This search looks for the biaxial strain in the (0001) plane at which Al2O3 (R-3) has a minimum optical phonon frequency of 277.27 cm⁻¹, within 0.70 cm⁻¹. Each run uses PBE in VASP. Runs are available only at -4.5, -3, -1.5 and 0 %.

The first run, at 0 %, gives 266.37 cm⁻¹.

The starting setting was the most extreme one available. Its value fell short of the target. Settings on the far side do not exist, so the search moved the other way. With -3 %, the value is 277.19 cm⁻¹.

No further runs are needed. The tolerance is met.